This section looks for one among 9 crystals that contain oxygen with a density of 3.54 g/cm³, within 0.20 g/cm³. Candidates are calculated one at a time with PBE in Quantum ESPRESSO. The table below lists the mean atomic mass of each candidate. These values are already known.

| candidate | structure | mean atomic mass (u) |
|---|---|---|
| CsLiSO4 | P6_3 | 33.7 |
| MnInO3 | P6_3/mmc | 43.6 |
| Y2AlFeO6 | Fm-3m | 35.7 |
| MgHf2CdO6 | R3 | 59.0 |
| HfPbO3 | R3m | 86.7 |
| MgCdSn2O6 | R3 | 47.0 |
| Ta3IrO8 | P2/m | 71.9 |
| SnC2O6 | C222 | 26.5 |
| RuSO | Pmn2_1 | 49.7 |

Earlier results for crystals that contain oxygen show that those with a higher mean atomic mass mostly have a higher density. This guides the choice.

HfPbO3 is the first candidate. Its density is 9.77 g/cm³.

This lies above the target. A crystal with a lower mean atomic mass is tried next: Y2AlFeO6, at 35.7 u. The result is 5.74 g/cm³.

Since this is too high, SnC2O6 is chosen next. Its mean atomic mass, 26.5 u, is lower. It gives 3.57 g/cm³.

SnC2O6 gives 3.57 g/cm³, which meets the target.